At which strain along [0001] under uniaxial stress does the maximum zone-centre phonon frequency without LO shift of SiGe3 (P3m1) reach 401.0 cm⁻¹? A deviation of 0.4 cm⁻¹ is allowed. The runs use PBEsol in GPAW. The settings at which a calculation may be performed are restricted to -1.5, -1, -0.5 and 0 %.

The search begins at -1 %. There the value is 398.1 cm⁻¹. The result falls short of the target. A second run is needed to find the direction. At -0.5 % the value is 395.1 cm⁻¹.

Draw a straight line through the last two results. It meets the target near -1.48 %. The closest setting is -1.5 %, which gives 400.9 cm⁻¹. The value is close enough to the target. No further runs are needed.